# Identifying a crystal of suitable minimum direct gap among crystals that contain oxygen

Which of 12 crystals that contain oxygen has a minimum direct gap of 1.351 eV, within 0.200 eV? The minimum direct gap is calculated with HSE06 in the unnamed code for one candidate at a time. Earlier calculations provide the formation energy for all candidates. These values are collected below.

| candidate | formation energy (eV/atom) |
|---|---|
| Ga2O3 (Pbcn) | -1.865 |
| ScGaO3 (R-3c) | -2.665 |
| SrCd2O3 (Cmmm) | -1.406 |
| Zn2SeO (P-4m2) | -1.062 |
| LaLuO3 (Pnma) | -3.607 |
| Ti3Pb2O8 (C2/m) | -2.570 |
| Ba2LaTaO6 (Fm-3m) | -3.168 |
| SrTa2O6 (P-31m) | -3.112 |
| MgGeO3 (R-3) | -2.203 |
| SrCaO2 (P4/mmm) | -2.830 |
| GaAgO2 (R-3m) | -1.283 |
| Ca2PtO4 (Pbam) | -2.040 |

For crystals that contain oxygen, earlier results indicate that the formation energy and the minimum direct gap mostly move in opposite directions: a higher formation energy tends to accompany a smaller value of minimum direct gap. The choice of candidates follows this.

1. The first candidate is Ti3Pb2O8, with a minimum direct gap of 3.334 eV.
2. The result lies above the target. The search therefore moves to SrCd2O3, whose formation energy is higher at -1.406 eV/atom, and obtains 2.252 eV.
3. Because the result is too high, Zn2SeO is calculated next. Its formation energy of -1.062 eV/atom is higher, and it yields 1.482 eV.

Zn2SeO meets the target with 1.482 eV, after three runs.